**The ionisation energy of WTe2 (single layer) as a function of biaxial strain in its plane, with a search for a target value**

The question is which biaxial strain in its plane brings the ionisation energy of WTe2 (single layer) to 4.83 eV within 0.01 eV. I calculate this with LDA in GPAW 26.7.0. I used structures that had been relaxed beforehand with PBE. My calculations cover -1.5, -0.75, 0, +0.75 and +1.5 % and nothing else.

At −1.5 %, the first result is 4.74 eV. The first run uses the setting at one end of the range and gives a value that is too low. Only settings on one side remain, so 0 % comes next. It gives 4.80 eV.

A linear estimate gives about +0.75 %. The nearest setting to that is +0.75 %, where the result is 4.83 eV. With this, the search is done. The result is within the tolerance, and it took three runs.